Task: find the pressure at which the volume per atom of CaZrI2O2 (P4mm) reaches 21.2 Å³, within 0.1 Å³. Calculations with PBE+D3(BJ) in VASP. Runs are available only at 0, 0.5, 1 and 2 GPa.

Initial setting 0 GPa, result 22.0 Å³. Because pressure lowers the volume per atom, a value that is too high calls for a step toward 0.5 GPa. Run at 0.5 GPa: 21.6 Å³. A line through the last two results gives about 1.00 GPa. Nearest setting is 1 GPa, result 21.4 Å³. Right direction, not far enough. Next at 2 GPa: 20.9 Å³. No setting meets the tolerance. 1 GPa and 2 GPa are neighbouring settings and the target of 21.2 Å³ lies between their results, but neither is close enough. Closest: 1 GPa, at 21.4 Å³. Linear interpolation between the two reaches the target at about 1.40 GPa.